# The biaxial strain in the (110) plane that gives NbAs (I4_1md) a chosen maximum zone-centre phonon frequency without LO shift

For NbAs (I4_1md), the aim is to locate the biaxial strain in the (110) plane at which the maximum zone-centre phonon frequency without LO shift equals 273.00 cm⁻¹ within 2.00 cm⁻¹. The runs below were done with r2SCAN in VASP 6.6.1. For this question the available runs cover -2, -1, 0, +1 and +2 % only.

Starting at -2 %, the calculation gives 291.75 cm⁻¹. Too high at the extreme setting, so the next run moves inward. At -1 % the result is 274.19 cm⁻¹. The result lies within the allowed deviation from the target, so the search ends after two runs.